We looked for a band gap of 2.76 eV, within 0.04 eV, among 9 crystals of space group Fd-3m. One candidate at a time was calculated with r2SCAN+rVV10 in the unnamed code.

Earlier calculations provide the mean nearest-neighbour distance for every candidate. These values are given in the following table.

\begin{tabular}{lr}
\hline
candidate & mean nearest-neighbour distance (Å) \\
\hline
GeO2 & 1.7125 \\
Lu2Zr2O7 & 2.1197 \\
Ga3O4 & 2.0155 \\
Lu2Ge2O7 & 1.9549 \\
Lu2Sn2O7 & 2.0902 \\
Lu2Ti2O7 & 2.0036 \\
TiO2 & 1.8052 \\
Lu2Hf2O7 & 2.1061 \\
Y2Zr2O7 & 2.1296 \\
\hline
\end{tabular}

Among crystals of space group Fd-3m, a larger mean nearest-neighbour distance mostly goes with a smaller band gap, according to earlier results. We use this to guide the search.

We started with Lu2Ge2O7, which gave 4.17 eV.

Since the value was above the target, we chose a crystal with a larger mean nearest-neighbour distance. The choice was Lu2Zr2O7, at 2.1197 Å, which gave 2.74 eV.

It is therefore the crystal that was looked for. The search required two runs.